## Screening films with (11-20) faces for a required surface energy

Among 8 films with (11-20) faces, we want the one whose surface energy lies within 0.060 J/m² of 0.667 J/m². We calculate the surface energy for one candidate at a time with PET-OMAD-S, using UPET.

The mean nearest-neighbour distances of the candidates, known from earlier calculations, are as follows:

```
candidate	crystal structure	film	mean nearest-neighbour distance (Å)
ZnSiSb2(11-20)	R3m	4.3 Å	2.517
Al4SbAsP2(11-20)	R3m	10.0 Å	2.396
HfVWC3(11-20)	P3m1	4.7 Å	2.073
SnPbSe2(11-20)	R-3m	4.3 Å	2.755
MgCu3(11-20)	R-3m	8.1 Å	2.468
Ge2SnPb(11-20)	P3m1	8.9 Å	2.673
Nb2SbC(11-20)	P6_3/mmc	5.0 Å	2.294
InCuO2(11-20)	R3m	5.2 Å	1.925
```

In earlier results for films with (11-20) faces, candidates with a larger mean nearest-neighbour distance mostly showed a lower surface energy. That trend guides the selection here.

1. Run 1: SnPbSe2(11-20), giving 0.244 J/m².
2. Since the value is too low, the next choice is Ge2SnPb(11-20), whose mean nearest-neighbour distance of 2.673 Å is smaller. It yields 0.636 J/m².

That result is within the tolerance, so this crystal is the one sought.